This search looks for the biaxial strain in the (001) plane at which the band gap of SiC (zinc blende) equals 1.270 eV, with a tolerance of 0.050 eV. The calculations are done with PBE+D3 in Quantum ESPRESSO 7.5. Relaxation of the structures was done separately, with PBEsol, before the present calculations. Results can be obtained at 0, +1.5, +3 and +4.5 %, but not at intermediate settings.

The search begins at 0 %, which gives 1.370 eV. A value too high at the extreme setting leaves settings on one side only. Of these, +1.5 % comes next. Its result is 1.126 eV. No setting meets the tolerance. The target of 1.270 eV lies between the results for 0 % and +1.5 %, which are neighbouring settings, but neither result is close enough. The closer is 0 %, with 1.370 eV. A straight line between the two results reaches the target at about +0.6 %.